At which biaxial strain in its plane does the electron affinity of WSe2 (single layer) reach 3.420 eV, within 0.020 eV? I answer this with PBE calculations in VASP. Calculations can be run at -1, 0, +1 and +2 %, but not at values in between or beyond these.

My first run is at 0 % and gives 3.546 eV. Too high so far. I need a second point to see the direction, and the run at −1 % gives 3.430 eV. The value is within the tolerance, which completes the search in two runs.